We want the volume per atom of TaSiGe (I4mm) to be 15.34 Å³, within 0.02 Å³. The question is which strain along [110] under uniaxial stress gives this. Calculations with PBE in Quantum ESPRESSO 7.5 answer it. Calculations are available only at -2, -1, 0, +1 and +2 %.

Start with 0 %. The calculation returns 15.58 Å³. We have a value that is too high. It is known that stretching a crystal usually gives it more volume. This points to -1 % as the next setting. That run gives 15.46 Å³.

A linear estimate from the last two runs gives about -2.0 %. The nearest available setting is -2 %. There we get 15.34 Å³. The result lies within the tolerance. We are done after three runs.